At which biaxial strain in the (0001) plane does the volume per atom of WMo2 (CdI2 type) come to 15.9 Å³, within 0.1 Å³? The search answers this with r2SCAN+rVV10 calculations in VASP 6.6.1. Calculations are available only at 0, +1.2, +2.4 and +3.6 %.

A first calculation at +2.4 % yields 16.1 Å³.

A result that is too high calls for a change of setting. The change is chosen because stretching a crystal usually gives it more volume. +1.2 % is taken next. It yields 15.9 Å³.

The target of 15.9 Å³ is reached within the tolerance. The search ends after two runs.